We looked for a crystal with a density of 4.3 g/cm³, within 0.1 g/cm³, among 12 crystals of space group Pm that contain nitrogen. Each candidate was calculated in turn with LDA in CP2K 2026.2. The table below lists the mean atomic mass of the candidates, which was known before the search began.

```
candidate,mean atomic mass (u)
AlGa2InPN3,44.28
Al2Ga2PN3,33.30
AlGa5N6,38.30
Si3GeC2N8,20.93
Ga3InN4,47.50
Al2Ga2AsN3,38.79
GaAlN2,31.18
Y3AlGa3InN8,45.61
Al2Ga2SbN3,44.65
Ge5SnN8,42.42
ZrSi3Ge2N8,30.91
SiGe5N8,35.95
```

For crystals of space group Pm that contain nitrogen, earlier work had found that the density tended to be higher when the mean atomic mass was higher. This served as a guide in choosing candidates.

A first calculation, for SiGe5N8, gave a density of 5.1 g/cm³. The value lay above the target. The next candidate therefore had a lower mean atomic mass: ZrSi3Ge2N8, with 30.91 u, which gave 4.3 g/cm³. With this, the crystal in question had been found, and the search concluded.